Target: a strain normal to the plane of -1.009 % for AlSb (zinc blende), with a tolerance of 0.200 %. We vary the biaxial strain in the (110) plane and calculate each case with PET-MAD-S 1.6 in UPET. The settings we can actually compute are -3, -1.5, +1.5 and +3 %, and no others.

Run one, at -1.5 %: 0.966 %.

The value so far is too high. Since a crystal that is stretched in a plane usually gets thinner across it, the next setting to try is +1.5 %, and it gives -1.010 %.

This is close enough to -1.009 %, within the tolerance. The search ends after two runs.